We want the biaxial strain in the (0001) plane at which Sb2TeSe2 (R-3m) has a mean nearest-neighbour distance of 2.884 Å, within 0.002 Å. To find it, runs are made with LDA in Quantum ESPRESSO 7.5. A run may be requested at 0, +1, +2 and +3 %, but not at any other setting.

We begin at 0 %, which gives 2.863 Å.
So far the result is too low. Given that stretching a crystal usually moves its atoms apart, the setting on the side indicated is +1 %, and it yields 2.872 Å.
Drawing a straight line through the last two results, we expect the target at about +2.3 %. The nearest setting we can use is +2 %. It gives 2.881 Å.
That was a move in the right direction, though not a large enough one. Going further, to +3 %, gives 2.889 Å.
The search ends without a setting that fits. Between +2 % and +3 %, which sit next to each other among the available settings, the results bracket 2.884 Å but both miss the tolerance. The nearer one is +2 %, giving 2.881 Å, and a straight-line estimate places the target at about +2.4 %.